Screening crystals of space group Imm2 that contain phosphorus for a given mean nearest-neighbour distance

Among 12 crystals of space group Imm2 that contain phosphorus, which one comes to a mean nearest-neighbour distance of 2.4140 Å, within 0.0100 Å? To find out, PET-OMat-S calculations are run in UPET 0.3.1, one crystal at a time.

We already have the mean atomic mass for all candidates, as listed here.

```
candidate,mean atomic mass (u)
NiSi2P3,34.6
TaNb2P3,76.6
AlIn2SbP2,73.4
GaIn2As2P,80.0
GaIn4Sb2P3,86.5
Ga2InP3,57.9
Al4GaP4N,31.6
Al5Sb4P,65.3
GaSb2AsP2,75.0
Ga3PN2,44.7
AlGaInP3,50.7
AlGa4As4P,63.7
```

In previous results for crystals of space group Imm2 that contain phosphorus, the mean nearest-neighbour distance is mostly larger when the mean atomic mass is higher. That trend guides which candidate to try.

The search begins with GaIn4Sb2P3, whose mean nearest-neighbour distance is 2.6300 Å.

The result is too high. We move to a crystal with a lower mean atomic mass, Al5Sb4P (65.3 u), which gives 2.5738 Å.

Too high, so a lower mean atomic mass is wanted next. AlGaInP3, with 50.7 u, gives 2.4216 Å.

The calculation for AlGaInP3 gives 2.4216 Å, which meets the target. This took three runs.